At what pressure does the lattice parameter a of Ir (fcc) come to 3.8500 Å? A result within 0.0020 Å is accepted, and each run is made with r2SCAN in GPAW. Only a limited set of settings is available for the calculations, namely 0, 4, 8 and 12 GPa.

At 4 GPa, the calculation yields 3.8349 Å. It is known that pressure usually shortens the lattice parameters. With the current value too low, the setting is therefore moved to 0 GPa, and 3.8487 Å is obtained. The result agrees with the target within the tolerance, so the search is stopped after two runs.